**Finding a crystal with a set effective electron mass among crystals that contain copper**

Out of 11 crystals that contain copper, we wanted the one whose effective electron mass is 0.917 mₑ, give or take 0.030 mₑ. Each candidate was calculated in turn with LDA, using VASP 6.6.1. For the crystal structures, a relaxation with another method, r2SCAN, was done first. From earlier calculations, the minimum direct gap of each candidate is already known:

| candidate | structure | minimum direct gap (eV) |
|---|---|---|
| InCuSi2O6 | R3 | 0.6 |
| Cu2B2SeS3 | C2 | 1.5 |
| Hf2InCuO6 | R3 | 1.3 |
| Cu2S | P4_32_12 | 0.8 |
| GaInCu2O4 | Imm2 | 0.7 |
| YCuTe2 | I-42d | 1.3 |
| LaCuO2 | P6_3/mmc | 2.5 |
| ScCuTe2 | I-42d | 1.1 |
| AlGaCu2O4 | Imm2 | 1.6 |
| CuCNO | Cm | 2.6 |
| ScGaCu2O4 | Imm2 | 1.5 |

Earlier results for crystals that contain copper show that those with a larger minimum direct gap mostly have a larger effective electron mass. That gives a sensible way to choose which candidate to try.

1. Starting with AlGaCu2O4, the calculated effective electron mass is 0.563 mₑ.
2. This is less than the target, which points toward a larger minimum direct gap. LaCuO2, with 2.5 eV, gives 0.921 mₑ.

This crystal is the answer, since its result is within the tolerance of the target.